Looking through crystals of space group P6/mmm for a given product of resistivity and mean free path

The question is which of 14 crystals of space group P6/mmm has a product of resistivity and mean free path of 5.68 ×10⁻¹⁶ Ω m², within 0.50 ×10⁻¹⁶ Ω m². I calculated the product of resistivity and mean free path for one candidate at a time, with r2SCAN in the unnamed code. Earlier calculations give the volume per atom of each candidate. Here they are:

```json
[
  {"candidate": "LaGa2", "volume per atom (Å³)": 23.924},
  {"candidate": "YSi2", "volume per atom (Å³)": 19.123},
  {"candidate": "Al2Mo", "volume per atom (Å³)": 14.960},
  {"candidate": "NiGe", "volume per atom (Å³)": 13.908},
  {"candidate": "SrSi2", "volume per atom (Å³)": 22.707},
  {"candidate": "CaCu5", "volume per atom (Å³)": 14.724},
  {"candidate": "SrB2", "volume per atom (Å³)": 13.975},
  {"candidate": "YGa2", "volume per atom (Å³)": 20.827},
  {"candidate": "MgCu2", "volume per atom (Å³)": 14.036},
  {"candidate": "AlP2", "volume per atom (Å³)": 15.447},
  {"candidate": "SrZn5", "volume per atom (Å³)": 18.177},
  {"candidate": "TaB2", "volume per atom (Å³)": 9.115},
  {"candidate": "InNi3Sn2", "volume per atom (Å³)": 17.003},
  {"candidate": "In2Ni3Sb", "volume per atom (Å³)": 17.036}
]
```

I went by a trend seen in earlier results for crystals of space group P6/mmm. Those with a larger volume per atom mostly have a larger product of resistivity and mean free path. The first candidate is CaCu5. Its product of resistivity and mean free path comes out as 9.50 ×10⁻¹⁶ Ω m². The result is above the target. I moved to a crystal with a smaller volume per atom, NiGe with 13.908 Å³. It comes out at 10.36 ×10⁻¹⁶ Ω m². The rule of thumb doesn't hold for NiGe. Its result moved away from the target, so volume per atom is not the whole story. Since the result is too high, we pick a crystal with a smaller volume per atom, namely TaB2 (9.115 Å³), and get 5.73 ×10⁻¹⁶ Ω m². That settles it, after three runs in total.